Calculations with r2SCAN+D3(BJ) in VASP 6.6.1 were used to find the biaxial strain in the (001) plane at which TaPt2SnTe8 (P2/m) has a volume per atom of 28.395 Å³, within 0.040 Å³. Calculations are available only at -0.75, 0, +0.75 and +1.5 %.

A first calculation at 0 % yielded 27.871 Å³.

So far the result is too low. It is known that stretching a crystal usually gives it more volume. The search therefore moves to +0.75 %. There the value is 28.119 Å³.

A straight line through the last two runs reaches the target at about +1.58 %. The nearest available setting is +1.5 %, which gave 28.368 Å³.

This lies within the tolerance of the target value. No further runs are needed.